One candidate at a time, the Debye temperature of 12 crystals of 5 elements is calculated with PET-OMAD-S in UPET until one comes to 211.3 K within 9.0 K. Below is the volume per atom of each candidate, taken from earlier calculations.

\begin{tabular}{lr}
\hline
candidate & volume per atom (Å³) \\
\hline
Zn2SnPbSb2As2 (Ama2) & 28.469 \\
Mg2WMoH4O10 (P1) & 11.813 \\
Mg2Cd2P2BrCl (C2) & 27.240 \\
BaWMoPbO8 (I-4) & 15.634 \\
ZrHf3Si4Se2S2 (I4mm) & 17.014 \\
Al3Ga6In2SbP12 (C2) & 21.640 \\
Li2HgSnSe3S (Cm) & 24.759 \\
AlAgSiTe2Se2 (C2) & 26.749 \\
Al2GaBP2N2 (Pm) & 13.207 \\
Al3Ga6InSb2P12 (C2) & 21.512 \\
Al2In4Sb2AsP3 (Cm) & 26.641 \\
ZnCd2HgSe2S2 (P3m1) & 25.082 \\
\hline
\end{tabular}

In crystals of 5 elements, as earlier results show, a lower Debye temperature mostly accompanies a larger volume per atom. The search uses this as a guide.

First comes Al2GaBP2N2. Its Debye temperature is 641.4 K.

As the value is above the target, Zn2SnPbSb2As2 is chosen next for its larger volume per atom of 28.469 Å³. It yields 196.0 K.

Drawing a straight line through the last two points gives a volume per atom of roughly 27.945 Å³. Nearest among the rest is Mg2Cd2P2BrCl (27.240 Å³), yielding 190.0 K.

Against the rule of thumb, Mg2Cd2P2BrCl lands further from the target. The volume per atom alone does not decide the outcome, and the search goes on. As the value is below the target, Al2In4Sb2AsP3 is chosen next for its smaller volume per atom of 26.641 Å³. It yields 258.7 K.

That is too high. The next candidate has a larger volume per atom: AlAgSiTe2Se2 (26.749 Å³), which gives 215.0 K.

This crystal is the one sought, and the search ends.